Crystals of space group Fm-3m that contain oxygen: selection by mean nearest-neighbour distance

Which of 11 crystals of space group Fm-3m that contain oxygen has a mean nearest-neighbour distance of 2.15 Å, within 0.01 Å? To answer this, the mean nearest-neighbour distance is computed with MACE-MPA-0+D3(BJ), using MACE 0.3.16, for one candidate at a time. The table lists each candidate together with its mean atomic mass, which is already known.

| candidate | mean atomic mass (u) |
|---|---|
| Na2TaNbO6 | 41.58 |
| Sr2TiSnO6 | 43.78 |
| BaSrTi2O6 | 41.67 |
| SrTi2SnO6 | 39.81 |
| SrMgTi2O6 | 30.37 |
| Ba2TiPbO6 | 62.57 |
| Zn6WO8 | 46.94 |
| Sr2ZrSnO6 | 48.12 |
| Ba2YTaO6 | 64.05 |
| Sr2HfSnO6 | 56.84 |
| BaSrHf2O6 | 67.79 |

The choice is guided by earlier results for crystals of space group Fm-3m that contain oxygen, in which a higher mean atomic mass was mostly accompanied by a larger mean nearest-neighbour distance.

The first calculation is made for SrTi2SnO6 and yields 2.12 Å.

The result lies below the target, so the search turns to Sr2ZrSnO6, whose mean atomic mass of 48.12 u is higher. Its calculated value is 2.22 Å.

A linear estimate from the last two results suggests a mean atomic mass of roughly 42.30 u. The closest remaining candidate is BaSrTi2O6 (41.67 u), which yields 2.15 Å.

This is close enough to the target of 2.15 Å, and the search among the crystals ends here.